Search over strain along [11-20] under uniaxial stress for a target mean nearest-neighbour distance in AlN (wurtzite)

This search looks for the strain along [11-20] under uniaxial stress at which AlN (wurtzite) has a mean nearest-neighbour distance of 1.8858 Å, within 0.0004 Å. Each run uses MACE-MPA-0+D3(BJ) in MACE. Runs are available only at -1.5, -0.75, 0, +0.75 and +1.5 %.

The first run, at 0 %, gives 1.8896 Å.

So far the result is too high. Because stretching a crystal usually moves its atoms apart, the search moved to -1.5 %. That run gave 1.8825 Å.

A straight line through the last two results meets the target near -0.80 %. The run at -0.75 % gives 1.8860 Å.

The target of 1.8858 Å is reached within the tolerance. The search ends here after three runs.

The table below lists all runs described above, in the order in which they were made.

```
strain (%)  mean nearest-neighbour distance (Å)
0                                        1.8896
-1.5                                     1.8825
-0.75                                    1.8860
```